### Which of the crystals with the rock-salt structure has the volume per atom we are after?

Which of 11 crystals with the rock-salt structure has a volume per atom of 23.84 Å³, to within 0.70 Å³? We calculate the volume per atom for one candidate at a time, using LDA in VASP. We can make use of the mean atomic mass, which is known for every candidate and given in this table.

```
candidate  mean atomic mass (u)
CdTe                     120.00
NbCu                      78.23
CoH                       29.97
TlF                      111.69
TlS                      118.22
YZn                       77.14
EuO                       83.98
TaC                       96.48
YTl                      146.64
ZnO                       40.69
GaTl                     137.05
```

Among crystals with the rock-salt structure, a higher mean atomic mass has mostly gone with a larger volume per atom in earlier results, and this helps us decide what to try next.

Our first calculation is for EuO, and it gives 14.74 Å³.

Since the value is too low, we look for a higher mean atomic mass. GaTl has 137.05 u, and its result is 23.66 Å³.

This is within the tolerance, so this crystal is the one we were looking for.